**On the strain along [11-20] under uniaxial stress required for a prescribed volume per atom of GdCu5 (P6/mmm)**

Using SevenNet 0.13.0 at the SevenNet-0 level, we search for the strain along [11-20] under uniaxial stress at which the volume per atom of GdCu5 (P6/mmm) equals 15.134 Å³ within 0.008 Å³. The available runs are restricted to settings of -1, 0, +1 and +2 %.

The search starts at +2 % and returns 15.230 Å³. The current value is too high. As stretching a crystal usually gives it more volume, the appropriate next setting is 0 %, for which the calculation returned 15.129 Å³.

This falls within the tolerance, and the search is accordingly concluded. An interpolation between the calculated points places exactly 15.134 Å³ at about +0.10 %.